**The density of crystals that contain carbon: locating a target value**

Which crystal has a density of 5.207 g/cm³, within 0.400 g/cm³? There are 9 crystals that contain carbon to choose from. We calculate the density for one at a time, with PBEsol in CP2K. For every candidate we already know the mean atomic mass. The table gives it.

\begin{tabular}{lr}
\hline
candidate & mean atomic mass (u) \\
\hline
AlCo3C (Pm-3m) & 43.16 \\
V2PC (P6\_3/mmc) & 36.22 \\
LiC (Immm) & 9.48 \\
SrSnCO (P3m1) & 58.59 \\
LiCNO (R3m) & 12.24 \\
Ta2AlC (P6\_3/mmc) & 100.22 \\
TaWC2 (R-3m) & 97.20 \\
Ti3Al2Mo3C4 (P-3m1) & 44.45 \\
SrGeCO (P3m1) & 47.06 \\
\hline
\end{tabular}

For crystals that contain carbon, earlier results link the two properties: a higher mean atomic mass mostly comes with a higher density. This tells us which candidate to try.

We start with TaWC2. The result is 15.325 g/cm³. We are too high. A crystal with a lower mean atomic mass should help. V2PC has 36.22 u and gives 5.550 g/cm³. This matches the target of 5.207 g/cm³, so this crystal is the answer.